The task is to find the thickness of a film with (100) faces that gives LiAgF2 (Pmn2_1) a minimum direct gap of 2.16 eV, to within 0.02 eV. The minimum direct gap is calculated with PBE in ABINIT. Runs are possible at 4.7, 6.3, 7.8 and 9.4 Å and at no other setting.

The search starts at 7.8 Å, where the value is 1.74 eV. The value falls short of the target. To learn the direction, we try 6.3 Å, which gives 1.94 eV. A further step in the same direction is needed. The run at 4.7 Å gives 2.15 eV. This value is close enough to the target of 2.16 eV. No further run is needed.